# Strain along a shortest lattice vector under uniaxial stress as a handle on the mean nearest-neighbour distance of InSnBiTe4 (single layer)

We look for the strain along a shortest lattice vector under uniaxial stress at which InSnBiTe4 (single layer) has a mean nearest-neighbour distance of 3.003 Å, within 0.003 Å, using PBEsol in VASP 6.6.1. Keep in mind that runs can be done only at 0, +1, +2 and +3 %.

The search begins with a run at 0 %, which gives 3.022 Å. An extreme setting was used first, and the result was too high. The remaining candidates all lie on one side of it. Next is +1 %, with a result of 3.005 Å. That is within the tolerance, which ends the search after two runs.